The aim is to find a crystal among 13 crystals that contain strontium whose Young's modulus is 84.5 GPa, accurate to 10.0 GPa. Candidates are run one at a time with PBE in VASP 6.6.1. We already have the formation energies of all the candidates from earlier work:

| candidate | formation energy (eV/atom) |
|---|---|
| Sr4MgZnB4O12 (C2/m) | -2.68 |
| SrHfAl2O6 (P4/mmm) | -2.92 |
| SrMgS2 (R-3m) | -1.72 |
| SrNbAsO6 (P312) | -2.29 |
| Sr2Ta2O7 (Fd-3m) | -3.02 |
| SrLi2MgP2O8 (P-3) | -2.65 |
| SrZr2SnO6 (P4/mmm) | -2.81 |
| SrLi3InTe4 (P-43m) | -0.76 |
| Sr2ZrNbO6 (P4/mmm) | -3.05 |
| Sr2HfGeO6 (Fm-3m) | -2.83 |
| SrGa2Pd2 (I4/mmm) | -0.70 |
| Sr6BiSbN2 (Fm-3m) | -0.90 |
| SrTiAl2O6 (P4/mmm) | -2.61 |

Previous results for crystals that contain strontium point to a trend: a higher formation energy mostly comes with a lower Young's modulus. The search follows this trend. A first calculation, for SrZr2SnO6, yields a Young's modulus of 201.7 GPa. This is above the target, so we move to a crystal with a higher formation energy, namely SrMgS2 (-1.72 eV/atom), which gives 83.6 GPa. That matches the target of 84.5 GPa, and the search stops after two runs.